Among 15 crystals that contain lutetium, which one reaches an elastic constant C12 of 99 GPa within 4 GPa? The elastic constant C12 is calculated for a single candidate at a time, using MACE-MPA-0 in MACE. Before starting, we gather the formation energies of the candidates from earlier calculations, as shown in the table below.

```
candidate,formation energy (eV/atom)
Lu2Sn2O7 (Fd-3m),-2.76
LaLuO3 (P6_3/mmc),-3.70
Lu3GaN4 (Pm-3m),-1.37
ErLu (WC type),0.00
LuIn2BiO6 (P-3m1),-2.13
Li2LuMg (Heusler),0.07
LuScO3 (R3m),-3.71
LuTiSeO6 (P312),-2.38
Lu2MgIn (Heusler),-0.27
NaLuBiI (P4/mmm),-0.86
CeLuO3 (P3m1),-3.58
LaLuBiSb (R3m),-1.03
LuScAl2O6 (P4/mmm),-3.16
LuTaO4 (I-4m2),-3.44
LuYSc2O6 (R3),-3.69
```

Previous results for crystals that contain lutetium point to a simple trend, in which those with a higher formation energy mostly have a lower elastic constant C12. The choice of candidates follows this trend.

1. For the first candidate, LaLuO3, the calculation gives 110 GPa.
2. The result is above the target, so we pick a crystal with a higher formation energy. LuTaO4, at -3.44 eV/atom, gives 97 GPa.

Its value matches the target of 99 GPa within the tolerance, so this is the crystal the search was meant to find.